# Selecting a crystal from crystals of space group P-3m1 by its volume per atom

This search looks among 10 crystals of space group P-3m1 for one whose volume per atom equals 7.964 Å³, within 0.600 Å³. Candidates are calculated one after the other with rev-vdW-DF2 in Quantum ESPRESSO.

The search is guided by the mean atomic mass, which is known for each candidate and listed here.

```
candidate   mean atomic mass (u)
Bi4Sb2Se3                  146.3
Ga2Pb2S5                    79.3
Mo2TeS3                     69.3
GeSb4S4                     76.4
BSe                         44.9
BTe                         69.2
BS                          21.4
MgH2O2                      11.7
TiTaTe4                    123.2
InGe2SbTe5                 113.3
```

Earlier results for crystals of space group P-3m1 show that those with a higher mean atomic mass mostly have a larger volume per atom. The next candidate is chosen with this in mind.

For the first candidate, BTe, the calculation gives 21.261 Å³.

The result is above the target. The search therefore moves to a crystal with a lower mean atomic mass, MgH2O2 (11.7 u), which gives 8.125 Å³.

With this result inside the tolerance, the crystal is identified, and the workflow stops after two runs.